### Search for the strain along [1-100] under uniaxial stress that gives LiTaO3 (R3c) a target volume per atom

The question is at which strain along [1-100] under uniaxial stress the volume per atom of LiTaO3 (R3c) reaches 10.53 Å³, within 0.01 Å³. Calculations with PBEsol in VASP 6.6.1 answer it. The set of accessible settings is limited to -1, 0, +1 and +2 %.

A first run at +2 % gives 10.65 Å³.

The current value is too high. It is known that stretching a crystal usually gives it more volume. The next setting is chosen on that basis. The run uses +1 %. It gives 10.59 Å³.

The last two results define a straight line. It meets the target near 0.0 %. The next run is at 0 %, the nearest available setting, and gives 10.53 Å³.

The tolerance is met. The search concludes with three runs in total.